Which of 12 crystals that contain zinc has a formation energy of −1.95 eV/atom, within 0.10 eV/atom? We calculate the formation energy with PBE+U in VASP 6.6.1, one candidate after another.

The table below lists the known mean atomic mass of every candidate.

```
candidate   structure  mean atomic mass (u)
Gd2ErZn9         R-3m                  89.2
LiZnFeF6        P-31c                  26.9
ZnCr4PdO8       F-43m                  36.3
ZnNiSiO4         Pnma                  30.9
Eu2Zn2P3         C2/m                  75.4
Ba3V2ZnO9       P-3m1                  48.2
Mn2ZnCo2O8         C2                  32.4
ZnCdFe4O8        Pmmn                  37.8
Gd5Zn2Ru3       I2_13                 122.0
Mn4ZnFeO8       F-43m                  33.5
V8ZnCo3O16         C2                  32.3
K2EuZnSb2      Pmc2_1                  89.8
```

The choice follows a trend from earlier results for crystals that contain zinc: where the mean atomic mass is higher, the formation energy is mostly higher as well.

1. For the first candidate, LiZnFeF6, the calculation yields −2.76 eV/atom.
2. This is too low, so we turn to a crystal with a higher mean atomic mass: ZnCdFe4O8, with 37.8 u, which gives −1.56 eV/atom.
3. The last two results, joined by a straight line, point to a mean atomic mass of about 34.3 u. Among the candidates left, Mn4ZnFeO8 with 33.5 u is nearest, and its result is −1.89 eV/atom.

With this value within the tolerance, the search has found its crystal after three runs.